At which biaxial strain in the (001) plane does the net spin moment per atom of MnFe2Ni3 (P2/m) reach 1.321 μB, within 0.010 μB? Calculations with LDA in FLEUR answer the question. Before these calculations, the structures were relaxed with a different method, PBEsol. Calculations are available only at -2, -1, 0, +1 and +2 %.

A first run at -2 % yields 1.185 μB.
At the first setting, which lies at the edge of the range, the value was too low. The search continues on the only side left, with -1 %, and the result is 1.228 μB.
A linear estimate from the two latest runs gives about +1.2 %. Running at +1 %, the closest available setting, yields 1.321 μB.
That is close enough to the target of 1.321 μB, and the search stops here.

The runs are listed here in the order in which they were made.

| strain (%) | net moment per atom (μB) |
|---|---|
| -2 | 1.185 |
| -1 | 1.228 |
| 1 | 1.321 |